Search among crystals of space group I-4m2 for a crystal with a given band gap

This search looked for a crystal among 14 crystals of space group I-4m2 whose band gap was 3.01 eV to within 0.09 eV. Each candidate was calculated separately with PBE0@PBE in GPAW. The geometries had been relaxed with a different method, PBEsol, prior to these calculations.

The candidates and their known mean atomic mass were as follows.

| candidate | mean atomic mass (u) |
|---|---|
| ZrHfS4 | 66.33 |
| AlGa2As2P | 57.87 |
| MgCd2SeS2 | 65.37 |
| Si2GeC3 | 27.47 |
| Al2InSb3 | 89.01 |
| GeSnO4 | 42.56 |
| AlIn2AsP2 | 65.58 |
| Al2BSbAs2 | 56.06 |
| Si2PbC3 | 49.90 |
| Al2InSbAs2 | 73.40 |
| Si3GeSn2 | 65.72 |
| LaTaO4 | 63.98 |
| Al2InAs3 | 65.59 |
| Si2SnC3 | 35.15 |

For crystals of space group I-4m2, earlier results indicated that band gap mostly fell as mean atomic mass rose, with a higher mean atomic mass giving a smaller band gap. Candidates were chosen accordingly.

Al2InSbAs2 was calculated first and gave 2.01 eV. The value was too low. The search moved to a lower mean atomic mass with Al2BSbAs2 (56.06 u), which gave 1.61 eV. Contrary to the rule of thumb, Al2BSbAs2 moved the result away from the target. This showed that mean atomic mass alone did not decide the outcome, and the search went on. Being too low, the value called for a crystal with a lower mean atomic mass. Si2GeC3, at 27.47 u, was chosen and gave 2.92 eV. The tolerance was met with this crystal, and the search ended.